One candidate at a time, r2SCAN+rVV10 runs in VASP look for a crystal among 15 crystals that contain gallium with an elastic constant C44 of 96 GPa, within 3 GPa.

Earlier calculations already provide the mean nearest-neighbour distances of the candidates, shown here:

```
candidate	structure	mean nearest-neighbour distance (Å)
GaTlSe2	I4/mcm	2.63
ScGaN2	R-3m	2.17
Y6AlGaC2	Fm-3m	2.63
GaIn3As4	P-43m	2.53
GaInN2	R-3m	2.19
GaIn3N4	P-43m	2.04
GaNi3	Cu3Au type	2.50
Lu2MgGa	Heusler	3.07
BaGaO2F	P4/mmm	2.15
Ga3AsP2	P3m1	2.37
AlGa2SbAs2	P3m1	2.48
ScGa3	Cu3Au type	2.87
Ga3As2P	I-4m2	2.41
GaIn3Sb4	P-43m	2.73
GaIn3P4	P-43m	2.44
```

For crystals that contain gallium, earlier results suggest that the elastic constant C44 is mostly lower where the mean nearest-neighbour distance is larger, so the choice follows the mean nearest-neighbour distance. Ga3As2P comes first. Its elastic constant C44 is 63 GPa. To go up, the next choice is BaGaO2F, whose mean nearest-neighbour distance of 2.15 Å is smaller. It gives 90 GPa. A straight line through the two latest results reaches the target at a mean nearest-neighbour distance of about 2.09 Å. Next is GaIn3N4, the closest left at 2.04 Å, giving 96 GPa. With this result the search has found its crystal, after three runs.